# Search for the biaxial strain in the (0001) plane at which Cd2TeSe (R3m) reaches a given density

The search looks for the biaxial strain in the (0001) plane that brings the density of Cd2TeSe (R3m) to 5.52 g/cm³ within 0.02 g/cm³, using PBE calculations in CP2K. Only the settings -2.4, -1.2, 0, +1.2 and +2.4 % are available for runs.

Run 1 at 0 %: 5.40 g/cm³. The current value is too low. Since stretching a crystal usually lowers its density, the next run uses -1.2 %, which gives 5.47 g/cm³. A straight line through the last two runs reaches the target at about -2.1 %. The nearest available setting, -2.4 %, gives 5.55 g/cm³. The search ends without a match: the results for -2.4 % and -1.2 %, adjacent settings, lie on either side of 5.52 g/cm³, yet both miss the tolerance. -2.4 % comes closest, giving 5.55 g/cm³. Interpolating linearly between them gives about -1.9 %.